**Searching over biaxial strain in its plane for a target effective hole mass in Bi2S3 (single layer)**

For Bi2S3 (single layer) I wanted the biaxial strain in its plane at which the effective hole mass reaches 0.552 mₑ, within 0.030 mₑ. I searched for it with GLLB-SC calculations in GPAW. Before these calculations, the crystal structures were relaxed with r2SCAN. The settings are limited to -2, -1, 0, +1 and +2 %, so any run has to use one of them.

I started at 0 %, which gave 1.099 mₑ. The value is too high, and one run alone does not show the direction. A second run at -1 % gave 1.058 mₑ.

The value moved the right way, not far enough. At -2 %, further on, I got 0.570 mₑ. Since this lies within the tolerance, no further runs were needed. The search took three runs in total.

All runs mentioned so far are listed below in the order in which they were run.

\begin{tabular}{lr}
\hline
strain (\%) & hole mass (mₑ) \\
\hline
0 & 1.099 \\
-1 & 1.058 \\
-2 & 0.570 \\
\hline
\end{tabular}